The task is to find, among 10 crystals that contain beryllium, one with a mean nearest-neighbour distance of 2.3012 Å within 0.0100 Å. Candidates are calculated one after another using PBE in GPAW. The table below lists the mean atomic mass of each candidate, which is already known.

```
candidate,structure,mean atomic mass (u)
BeHg2SeS2,P3m1,92.2
BePd,CsCl type,57.7
BeCu2,cubic Laves,45.4
Be3TlBi2P,P-6m2,97.2
BeCd2HgSe4,Pm,93.8
BeAgAs,P6_3/mmc,63.9
ZnBe5Cd3Hg3S12,P31m,59.8
BeInAs,P6_3/mmc,66.3
BeO,wurtzite,12.5
Be2Ge2AsP3,Pm,41.4
```

Previous work on crystals that contain beryllium shows that a higher mean atomic mass mostly comes with a larger mean nearest-neighbour distance, which gives us a sensible order in which to try the candidates.

We start with BeCu2. Its mean nearest-neighbour distance is calculated to be 2.4900 Å. This is too high, so the next candidate should have a lower mean atomic mass: BeO, with 12.5 u. It gives 1.6648 Å. A linear estimate from the last two results suggests a mean atomic mass of about 37.9 u. Among those left, Be2Ge2AsP3 is nearest, with 41.4 u. Its result is 2.2455 Å. After three runs, the search stops without a match. Judging by the results so far and the rule that guided the search, the crystal we want should have a mean atomic mass between 41.4 u and 45.4 u, but none of the untried candidates falls in that range. The closest result was that of Be2Ge2AsP3, at 2.2455 Å.